Finding the biaxial strain in its plane that gives WMoTe4 (single layer) a target film height

The aim of this search is to find the biaxial strain in its plane at which the film height of WMoTe4 (single layer) reaches 3.54 Å, within 0.01 Å. Each run is a PET-MAD-S 1.6 calculation in UPET 0.3.1. Calculations are possible at -1.2, 0, +1.2 and +2.4 %. Settings in between these values are not covered.

The starting point is +2.4 %, and the result there is 3.52 Å. The first run used the setting at one end of the available range, and its result was too low. Only settings on one side of it remain, so the next run uses +1.2 %, which gives 3.55 Å. The search is complete after two runs, because this value is within the tolerance. Interpolating the results gives about +1.60 % as the setting where exactly 3.54 Å would be reached.